Calculations with r2SCAN+rVV10 in the unnamed code search 8 crystals that contain titanium for a band gap of 2.464 eV, within 0.100 eV, one candidate at a time. The table below collects the mean nearest-neighbour distance of every candidate, taken from earlier calculations.

```json
[
  {"candidate": "BaCaTi2O6", "structure": "Pmm2", "mean nearest-neighbour distance (Å)": 2.0275},
  {"candidate": "TiMoTeSeS2", "structure": "P3m1", "mean nearest-neighbour distance (Å)": 2.4983},
  {"candidate": "BaTi2PbO6", "structure": "Pmm2", "mean nearest-neighbour distance (Å)": 2.0295},
  {"candidate": "Ti3Te4", "structure": "R-3m", "mean nearest-neighbour distance (Å)": 2.7168},
  {"candidate": "TiMoSe2S2", "structure": "P3m1", "mean nearest-neighbour distance (Å)": 2.4591},
  {"candidate": "Ba2CaTi4PbO12", "structure": "Fmm2", "mean nearest-neighbour distance (Å)": 2.0264},
  {"candidate": "SrTiO3", "structure": "I4/mcm", "mean nearest-neighbour distance (Å)": 2.0926},
  {"candidate": "Ti4ZnPbN2", "structure": "P-6m2", "mean nearest-neighbour distance (Å)": 2.2883}
]
```

Earlier results for crystals that contain titanium show that those with a larger mean nearest-neighbour distance mostly have a smaller band gap, and this guides the choice of the next candidate.

First in line is Ti3Te4, with a calculated band gap of 0.000 eV. Since the value is too low, the search moves to Ti4ZnPbN2, whose mean nearest-neighbour distance is smaller at 2.2883 Å. Its result is 0.000 eV. The result falls short of the target. We turn to a crystal with a smaller mean nearest-neighbour distance, BaCaTi2O6 with 2.0275 Å, and obtain 2.531 eV. The search therefore ends with this crystal, after three runs.